# Finding a crystal with a target volume per atom among crystals that contain niobium

The task is to find, among 10 crystals that contain niobium, a crystal with a volume per atom of 17.498 Å³ within 0.300 Å³. We calculate one candidate after another with SevenNet-0, using SevenNet. Before the search, we collect the known mean atomic mass of every candidate in a table.

```
candidate	mean atomic mass (u)
TaNbV2O10 (Pm)	38.27
Ti2NbC3 (Immm)	37.45
Nb4CrN5 (I4/mmm)	49.37
Nb6AsC5 (P-31m)	57.70
TaNbCo2 (P4/mmm)	97.93
NaNb2HO6 (R3)	30.58
Nb6GaPt (Pm-3)	102.78
LiNbS2 (P-3m1)	40.99
CaNb2Pb3O9 (P-3m1)	66.10
Nb2W (P-3m1)	123.22
```

For crystals that contain niobium, earlier results link a higher mean atomic mass to a larger volume per atom in most cases, and this guides the choice. The search opens with Ti2NbC3, which gives 10.616 Å³. To raise the result, we look for a crystal with a higher mean atomic mass. Nb2W, at 123.22 u, gives 17.510 Å³. That is close enough to 17.498 Å³, and the search ends with this crystal.